Search for a given minimum optical phonon frequency among crystals of space group P-1

For 9 crystals of space group P-1, the minimum optical phonon frequency is calculated successively with MACE-MPA-0 in MACE 0.3.16 until one is found with a value of 33.0 cm⁻¹, within 1.0 cm⁻¹.

The bulk moduli of the candidates are known from previous calculations and are given below.

| candidate | bulk modulus (GPa) |
|---|---|
| TiSi2GeO8 | 240.60 |
| LiZnP2HO7 | 60.28 |
| Sc8GaInN10 | 189.33 |
| Li4GeO4 | 73.49 |
| ZnAgP2HO7 | 39.63 |
| HfSi2GeO8 | 240.11 |
| Y5Al3O12 | 168.12 |
| Li3ScMo2As2O14 | 66.91 |
| ZrSi2GeO8 | 226.23 |

The choice of candidates rests on earlier findings for crystals of space group P-1, according to which their bulk moduli and minimum optical phonon frequencies mostly increase together. The initial candidate, Li3ScMo2As2O14, gives a value of 72.4 cm⁻¹. Since the value exceeds the target, the search turns to a crystal with a lower bulk modulus, namely ZnAgP2HO7 (39.63 GPa). The result is 33.6 cm⁻¹. Accordingly, this is the crystal sought, and no further candidates need to be examined.